Maximum zone-centre phonon frequency without LO shift among crystals that contain hafnium

The target is a maximum zone-centre phonon frequency without LO shift of 207.25 cm⁻¹, within 20.00 cm⁻¹. The candidates are 11 crystals that contain hafnium. They are calculated one after the other with PBE in SIESTA.

The mean nearest-neighbour distance of every candidate has been calculated before. These values appear in the table.

\begin{tabular}{lrr}
\hline
candidate & structure & mean nearest-neighbour distance (Å) \\
\hline
Li8HfO6 & R-3 & 1.9576 \\
HfH2 & fluorite & 2.0496 \\
HfWS8 & P422 & 2.2933 \\
ZrHfN2 & P4/mmm & 2.2891 \\
ZrHfO4 & P-4m2 & 2.0779 \\
HfO2 & P4\_2/nmc & 2.0696 \\
Ba2HfTiO6 & Fm-3m & 2.1972 \\
Sr2ZrHfO6 & I4/m & 2.2013 \\
HfWSe8 & P422 & 2.6408 \\
BaSrHf2O6 & Fm-3m & 2.2636 \\
Hf2GeO6 & C222 & 1.8470 \\
\hline
\end{tabular}

We rely on a trend seen in crystals that contain hafnium. There, the maximum zone-centre phonon frequency without LO shift is mostly lower when the mean nearest-neighbour distance is larger. The trend applies only to crystals that contain hafnium.

1. We start with HfH2, which gives 1235.77 cm⁻¹.
2. This is too high. The next candidate should have a larger mean nearest-neighbour distance. HfWSe8, at 2.6408 Å, gives 213.06 cm⁻¹.

Its result lies within the tolerance of the target value, 207.25 cm⁻¹. This crystal is the one sought.